The aim is to identify, among 9 crystals that contain gallium, a crystal whose band gap is 2.03 eV within 0.10 eV. Calculations with HSE06+D3(BJ) in the unnamed code are performed on one candidate at a time. Structural relaxation preceded these calculations and was performed with PBEsol.

The following table lists the candidates together with their mean atomic mass, which is already known.

| candidate | mean atomic mass (u) |
|---|---|
| Al2GaInP4 (R3m) | 45.3 |
| AlGa2SbP2 (Imm2) | 58.4 |
| GaInN2 (P3m1) | 53.1 |
| Ga2O3 (C2/m) | 37.5 |
| Ga3InN4 (C2/m) | 47.5 |
| Sc3GaN4 (R-3m) | 32.6 |
| Sc3Ga2InN6 (Cm) | 39.4 |
| GaAlN2 (P3m1) | 31.2 |
| GaIn2As3 (P3m1) | 87.4 |

For crystals that contain gallium, the band gap has been found in most cases to decrease as the mean atomic mass increases, which informs the selection of the next candidate.

The first calculation concerns Ga2O3 and yields a band gap of 4.12 eV.

Because this value is above the target, the next calculation concerns AlGa2SbP2, whose mean atomic mass is higher, at 58.4 u. It returns 1.46 eV.

The last two results, taken along a straight line, suggest a mean atomic mass near 53.9 u. Among those not yet calculated, GaInN2 comes closest at 53.1 u. Its result is 1.31 eV.

The result for GaInN2 moved away from the target, contrary to the rule of thumb, which shows that the mean atomic mass does not determine the outcome alone. The search continues nonetheless. Since the value falls short of the target, the search turns to a crystal with a lower mean atomic mass, namely Al2GaInP4 (45.3 u). The result is 1.95 eV.

This crystal is therefore the one sought, and the search concludes.